Selection of a crystal with a given minimum direct gap from crystals that contain gallium

Which of 11 crystals that contain gallium has a minimum direct gap of 0.8 eV, within 0.1 eV? The minimum direct gap is calculated with PBEsol in FLEUR, one candidate at a time. Structural relaxation was carried out in advance with PBE.

The following table gives the mean atomic mass, already known, for every candidate.

```
candidate           mean atomic mass (u)
NbGaSn2O6 (P4/mmm)                  49.6
Al2GaN3 (P3m1)                      27.6
GaAlN2 (I4_1/amd)                   31.2
Al2GaInN4 (P3m1)                    36.8
GaAlP2 (R3m)                        39.7
GaN (rock salt)                     41.9
Sc3GaN4 (P4/mmm)                    32.6
AgGaS2 (I-42d)                      60.4
AlGa2InO6 (R3)                      37.7
GaInP2 (P3m1)                       61.6
MgGa2O4 (R3m)                       32.5
```

Earlier results for crystals that contain gallium show that a higher mean atomic mass mostly goes with a smaller minimum direct gap. This is used to guide the choice of candidates.

The first crystal calculated is GaInP2, with a minimum direct gap of 0.4 eV. Too low a value calls for a lower mean atomic mass, and NbGaSn2O6, with 49.6 u, is calculated next, yielding 0.9 eV. The crystal looked for is thus identified, its result matching the target of 0.8 eV.